In this exercise we look for the biaxial strain in the (0001) plane at which Na3Sb (P6_3/mmc) has a minimum direct gap of 0.954 eV, within 0.006 eV. The calculations are done with r2SCAN in VASP 6.6.1. The setting cannot be varied freely here, because results can be obtained at -2, -1, 0, +1 and +2 % and at no other values.

A first calculation at 0 % yields 0.995 eV. This is too high, and a single run does not tell us which way to go, so we make a second run at +2 %. It gives 0.935 eV.

A linear estimate from the last two points puts the target at roughly +1.4 %, so the next run is at +1 %, the nearest setting we can use. It yields 0.967 eV. The settings +1 % and +2 % are neighbours among those available, and the target of 0.954 eV lies between their results, yet neither result falls within the tolerance. The closer of the two is +1 %, with 0.967 eV. A straight line drawn between the two results would reach the target at about +1.4 %.